### Which pressure gives InPd (CsCl type) the lattice parameter a I want

This page records a search for the pressure that brings the lattice parameter a of InPd (CsCl type) to 3.233 Å (tolerance 0.004 Å), using PBE in ABINIT 10.8.3. I have 0, 3, 6 and 9 GPa to choose from when setting up runs, and nothing in between.

First run: 6 GPa, result 3.258 Å. The result so far is too high. Since pressure usually shortens the lattice parameters, I moved to 9 GPa, which gives 3.236 Å. Done: 9 GPa gives 3.236 Å, which is within tolerance, after two runs in total.